The goal is a band gap of 3.844 eV for SiO2 (P3_221), within 0.010 eV. The setting varied is the thickness of a film with (0001) faces. Calculations use PBE+D3(BJ) in GPAW 26.7.0. The calculations start from structures that had already been relaxed with PBEsol. Runs are possible only at the following settings: 5.5, 7.3, 9.1 and 10.9 Å.

A first calculation is made at 5.5 Å. It returns 3.599 eV. With 9.1 Å, the second run gives 3.801 eV. It is chosen because the first run, made at the end of the range, gave a value that is too low. Only one side of the range was left to search. The change moved the value toward the target without reaching it. The next run continues in the same direction, at 10.9 Å. It gives 3.842 eV. The target of 3.844 eV is reached within the tolerance. The search stops after three runs.

The following table summarizes every run. Rows follow the order in which the runs were made.

| thickness (Å) | band gap (eV) |
|---|---|
| 5.5 | 3.599 |
| 9.1 | 3.801 |
| 10.9 | 3.842 |